On the strain along [111] under uniaxial stress required for a chosen density in BeSe (zinc blende)

This search looks for the strain along [111] under uniaxial stress at which the density of BeSe (zinc blende) equals 4.267 g/cm³, with a tolerance of 0.005 g/cm³. The calculations are done with GFN1-xTB in tblite. Results can be obtained at -1.5, -0.75, 0, +0.75 and +1.5 %, but not at intermediate settings.

The first run, at 0 %, gives 4.294 g/cm³. The current result is too high, and stretching a crystal usually lowers its density. This points to +1.5 % as the next setting. The run there gives 4.246 g/cm³. A linear estimate from the last two results puts the target near +0.84 %. The closest setting available, +0.75 %, gives 4.270 g/cm³. The search ends here, after three runs. The result is within the tolerance.